**Density of CrWN2 (Pmm2) as a function of strain along [010] under uniaxial stress**

The search determines the strain along [010] under uniaxial stress at which the density of CrWN2 (Pmm2) reaches 12.01 g/cm³ to within 0.01 g/cm³, using r2SCAN calculations in VASP 6.6.1. Values exist only at -2, -1, 0, +1 and +2 %, with no intermediate settings.

Run one, at 0 %, gives 11.94 g/cm³. It is known that stretching a crystal usually lowers its density. As the value obtained so far is too low, -1 % is chosen next and yields 12.01 g/cm³. This meets the target within the tolerance and concludes the search.